Finding a target mean nearest-neighbour distance among crystals that contain scandium

We now ask which of 9 crystals that contain scandium has a mean nearest-neighbour distance of 2.21 Å, within 0.04 Å. The mean nearest-neighbour distance is calculated with PBEsol in the unnamed plane-wave code, one candidate at a time.

For every candidate the mean atomic mass is known in advance, as listed below.

<table>
<tr><th>candidate</th><th>structure</th><th>mean atomic mass (u)</th></tr>
<tr><td>ErSc</td><td>WC type</td><td>106.11</td></tr>
<tr><td>Sc4Zn2CuIr</td><td>R-3m</td><td>70.79</td></tr>
<tr><td>MgScCu2</td><td>Heusler</td><td>49.09</td></tr>
<tr><td>ScAl2BiO6</td><td>P2_1/c</td><td>40.39</td></tr>
<tr><td>ScAlIn4As2N4</td><td>P3m1</td><td>61.42</td></tr>
<tr><td>BaScAlB2O7</td><td>R3</td><td>28.57</td></tr>
<tr><td>La2ScAlO6</td><td>P2_1/c</td><td>44.58</td></tr>
<tr><td>ScInN2</td><td>P4/nmm</td><td>46.95</td></tr>
<tr><td>BaSc2NbO6</td><td>R32</td><td>41.61</td></tr>
</table>

Among crystals that contain scandium, a higher mean atomic mass has mostly gone together with a larger mean nearest-neighbour distance in earlier results. This helps us decide which candidate to try next. We start the search with La2ScAlO6 and obtain 2.03 Å. The result is below the target. We therefore choose a candidate with a higher mean atomic mass, namely MgScCu2 at 49.09 u, and obtain 2.73 Å. This is too high, so we turn to a crystal with a lower mean atomic mass: ScInN2, whose mean atomic mass is 46.95 u. It gives 2.23 Å. Since this falls within the tolerance, this crystal is the answer, found after three runs.